Using PBEsol in GPAW, runs at several settings of share of Se replaced by S are made until the mean nearest-neighbour distance of VTl3Se4 (I-43m) lies within 0.006 Å of 2.597 Å. Runs can be done only at 0, 25, 50, 75 and 100 %.

To begin, 100 % is tried, giving 2.481 Å.

Result of the first run: too low, at an extreme setting. That leaves the settings on one side only. Next: 75 %, which gives 2.488 Å.

The last step went the right way but not far enough, so the next run is at 50 %, further on. It gives 2.503 Å.

Not far enough yet, so the search continues past the last setting to 25 %, with 2.513 Å.

Since the last step helped but fell short, 0 % comes next. It gives 2.594 Å.

Here the result meets the target of 2.597 Å within the tolerance, and the search is finished.